Calculations with PBEsol in GPAW were used to find the biaxial strain in the (001) plane that brought the band gap of AlGa2P3 (I-4m2) to 1.446 eV, within 0.010 eV. Structures used here came from an earlier relaxation with PBE. We could run the calculations at -2.4, -1.6, -0.8 and 0 %, and at no other settings.

The first run, at 0 %, gave 1.592 eV.

The result of the first run, made at an end of the range of settings, was too high. That left only the settings on one side. −0.8 % was tried next and gave 1.515 eV.

The last two results, joined by a straight line, put the target near −1.52 %. The next run was at −1.6 %, the closest available, and gave 1.440 eV.

The search ended here, since the result was inside the tolerance. Total: three runs.

Each run described above is listed here in the order it was done.

| strain (%) | band gap (eV) |
|---|---|
| 0 | 1.592 |
| −0.8 | 1.515 |
| −1.6 | 1.440 |